Picking a crystal by its Debye temperature: a look at crystals of space group Immm

Out of 11 crystals of space group Immm, which one comes to a Debye temperature of 485.9 K, within 20.0 K? We check the candidates one after another with PET-OMAD-S in UPET.

Earlier calculations already give the volume per atom of each candidate, as listed below.

```
candidate  volume per atom (Å³)
Al8RuOs3                 13.755
ZrTa2C3                  11.429
Ba3Se2S                  34.161
KC                       25.456
HfTiB4                    9.123
Sc3In2N5                 11.713
HfTa2C3                  11.300
Sc2TeS2                  24.132
WGe3O8                   10.119
TiTa2C3                  10.604
Sn3SbAs2                 24.915
```

The choice is guided by a pattern seen earlier in crystals of space group Immm. Those whose volume per atom is larger mostly have a lower Debye temperature. HfTiB4 goes first, and its Debye temperature comes out at 818.4 K. The value lies above the target. A crystal with a larger volume per atom should help, so Sc2TeS2 (24.132 Å³) is next, giving 329.2 K. The result is below the target, so we turn to a crystal with a smaller volume per atom, namely Al8RuOs3 (13.755 Å³), which gives 494.9 K. So this is the crystal we set out to find, and it took three runs to get there.